## Strain along [100] under uniaxial stress required for a target transverse strain in HfO2 (P2_1/c)

Sought: the strain along [100] under uniaxial stress that gives HfO2 (P2_1/c) a transverse strain of 0.8 % ± 0.1 %. Method: PBE. Program: GPAW. Calculations are available only at -3, -1.5, +1.5 and +3 %.

An initial calculation at −1.5 % gives 0.4 %. It is known that a crystal that is stretched in one direction usually shrinks across it. As the value so far is too low, the search continued with −3 %. The result was 0.8 %. This satisfies the tolerance for the target value 0.8 %, and the search ends after two runs.